**Matching a required volume per atom within crystals of three elements**

Among 11 crystals of three elements, one with a volume per atom of 12.76 Å³, within 0.80 Å³, is sought. Calculations use PBE in VASP, one candidate per run. Known mean atomic mass for all candidates:

| candidate | structure | mean atomic mass (u) |
|---|---|---|
| Bi2Te2O | P2_1 | 137.8 |
| Zn4SeO3 | P6_3mc | 48.6 |
| Ge2Sb2Te | P-3m1 | 103.3 |
| ScSbTe4 | F-43m | 112.9 |
| MgZn3O4 | P-43m | 35.6 |
| Si3B3I | Pm-3m | 34.8 |
| MgCd5S6 | P-3m1 | 64.9 |
| Be2H3O | P-3m1 | 6.2 |
| TiNi3Si4 | Pm | 42.0 |
| HgPI3 | cubic perovskite | 122.5 |
| K2Be2Pt | P6/mmm | 58.3 |

Guide for crystals of three elements: a higher mean atomic mass mostly means a larger volume per atom, according to earlier results.

Starting with ScSbTe4, the calculated volume per atom is 29.34 Å³. The last value is too high. Moving to a lower mean atomic mass, the next candidate is MgZn3O4, with 35.6 u. It gives 12.32 Å³. This is the crystal sought, and the search ends.